# Selecting from crystals of two elements on the basis of transverse speed of sound

From a pool of 14 crystals of two elements, one candidate at a time is calculated with LDA in Quantum ESPRESSO, with the goal of finding a transverse speed of sound of 4.08 km/s to within 0.10 km/s.

For each candidate, the mean atomic mass is available in advance and is shown below.

| candidate | structure | mean atomic mass (u) |
|---|---|---|
| CaS | rock salt | 36.07 |
| LaB6 | Pm-3m | 29.11 |
| TaP | I4_1md | 105.96 |
| VMo | CsCl type | 73.45 |
| SiSn | Pmma | 73.40 |
| NbIr3 | Cu3Au type | 167.39 |
| NbC | WC type | 52.46 |
| Li2S | antifluorite | 15.31 |
| ScPt2 | cubic Laves | 145.04 |
| HgS | wurtzite | 116.33 |
| YSe | rock salt | 83.94 |
| NbP | I4_1md | 61.94 |
| AlPd | CsCl type | 66.70 |
| BN | zinc blende | 12.41 |

Previous results for crystals of two elements reveal an inverse correlation: those with a higher mean atomic mass mostly exhibit a lower transverse speed of sound. This informs the order of evaluation.

The first candidate, HgS, gives a transverse speed of sound of 1.42 km/s. Since the result lies below the target, the next candidate should have a lower mean atomic mass. The choice is NbP (61.94 u), giving 4.12 km/s. As this matches the target within the tolerance, the crystal sought has been found and the search terminates.